The question now is at which pressure the change in volume per atom of GaInSbAs (Pmm2) reaches −5.620 %, to within 0.300 %. I answer it with PET-OMat-S calculations in UPET. For this question I work with the settings 1.5, 3, 4.5 and 6 GPa only, because those are the ones at which a run can be done.

To start, I take 4.5 GPa and get −7.771 %.

So far the result is too low, but one point alone does not show the direction. At 6 GPa I obtain −9.757 %.

From a straight line through the two latest points I estimate about 2.9 GPa. So I run at 3 GPa, the nearest setting available, and find −5.529 %.

This is near enough to −5.620 %, and the search is finished.

For reference, here are all of these runs in the order I carried them out.

| pressure (GPa) | change in volume (%) |
|---|---|
| 4.5 | −7.771 |
| 6 | −9.757 |
| 3 | −5.529 |